## Finding the pressure that gives AlGaBN3 (P3m1) a chosen density

Suppose we want the density of AlGaBN3 (P3m1) to be 4.70 g/cm³, within 0.01 g/cm³. At which pressure does this happen? We find out through calculations with PET-MAD-S 1.6, run in UPET 0.3.1. Only 0, 3, 6, 9 and 12 GPa are available as settings for the runs, and any answer must be chosen from among them.

The first run is made at 3 GPa and gives a value of 4.54 g/cm³. With a value that is too low, we can use what physics tells us to pick the next setting. In this case pressure raises the density, which points toward 6 GPa, and that setting gives 4.59 g/cm³. A linear estimate from the last two runs points to roughly 12.6 GPa. The nearest setting we can use is 12 GPa, which gives 4.70 g/cm³. That result is close enough to the target, 4.70 g/cm³, and the search ends after three runs.